# Which of the crystals of three elements has the density we need

Which of these 13 crystals of three elements has a density of 5.32 g/cm³, to within 0.20 g/cm³? We work through them one at a time with SevenNet-l3i5 in SevenNet.

Below is the mean atomic mass of each candidate, known before the search starts.

| candidate | structure | mean atomic mass (u) |
|---|---|---|
| TiFeO3 | R3c | 30 |
| AlGa2Sb3 | Imm2 | 89 |
| TiIrO4 | Cmmm | 51 |
| AlBi3O6 | R3 | 75 |
| MgZnCl4 | Cmmm | 39 |
| TiV3O8 | Cmmm | 27 |
| AlInO3 | Imma | 38 |
| GdAl3Cu | I4mm | 60 |
| Sr2Cd5Ni5 | P-6m2 | 86 |
| LaYO3 | P3m1 | 55 |
| CdPtPb | half-Heusler | 172 |
| NbAlO4 | P2/c | 31 |
| Cu3SeS2 | P-6m2 | 56 |

Earlier results tell us that for crystals of three elements, the density is mostly higher when the mean atomic mass is higher. That guides the choice here.

Our first calculation is for MgZnCl4: 2.87 g/cm³. Too low. The next candidate is Sr2Cd5Ni5, with a higher mean atomic mass of 86 u, and it gives 7.12 g/cm³. The linear estimate says a mean atomic mass of about 66 u. We pick GdAl3Cu, whose mean atomic mass of 60 u is the closest available, and obtain 5.42 g/cm³. This is close enough to the target of 5.32 g/cm³, and the search ends with this crystal after three runs.